The question was at which biaxial strain in the (001) plane the band gap of P3N5 (Imm2) reached 2.695 eV, within 0.008 eV. I answered it with calculations using PBE in Quantum ESPRESSO 7.5. All structures had been relaxed with LDA first, and the calculations here were done on those. Runs were possible at -3.6, -2.4, -1.2 and 0 % and at no other settings.

The starting point was −3.6 %, and the run there gave 2.546 eV. The result from the first run, made at an end setting, was too low. Because no setting existed past that end, the search could only continue in one direction, and −1.2 % gave 2.674 eV.

The step was in the right direction but too small. Going further to 0 % gave 2.699 eV. That matched the target of 2.695 eV within the tolerance, so I stopped. An interpolation between the calculated points gave about −0.19 % for exactly 2.695 eV.